# Searching crystals that contain copper for a target minimum direct gap

The target is a minimum direct gap of 1.1 eV, within 0.1 eV. There are 11 crystals that contain copper to choose from. Candidates are calculated one by one, using PW91 in GPAW 26.7.0. The structures came from an earlier relaxation. That relaxation used PBEsol.

The table below shows the known mean atomic mass of each candidate.

| candidate | mean atomic mass (u) |
|---|---|
| Sc2CuAgCl8 (P-4) | 45 |
| In2CuAgCl8 (P-4) | 57 |
| GaIn3Cu4O8 (P-3m1) | 50 |
| Li2CuCl3 (P-3m1) | 31 |
| InCuO2 (P6_3/mmc) | 53 |
| GaInCu2O4 (P-3m1) | 47 |
| ScGaCu2O4 (P312) | 38 |
| CuTe2I (P2_1/c) | 111 |
| CdCu2SiSe4 (I-4) | 73 |
| ScAlCu2O4 (P312) | 33 |
| GaCuS2 (I-42d) | 49 |

Earlier results cover crystals that contain copper. In them, the minimum direct gap is mostly smaller where the mean atomic mass is higher. This helps decide which candidate to try.

First comes Li2CuCl3. Its result is 2.3 eV. That is too high. So the next crystal should have a higher mean atomic mass. The choice is CdCu2SiSe4, with a mean atomic mass of 73 u. It gives 0.5 eV. Draw a straight line through the last two results. It reaches the target near a mean atomic mass of 59 u. The closest remaining candidate is In2CuAgCl8, with 57 u. Its result is 1.1 eV. The search ends here. This crystal is the one sought.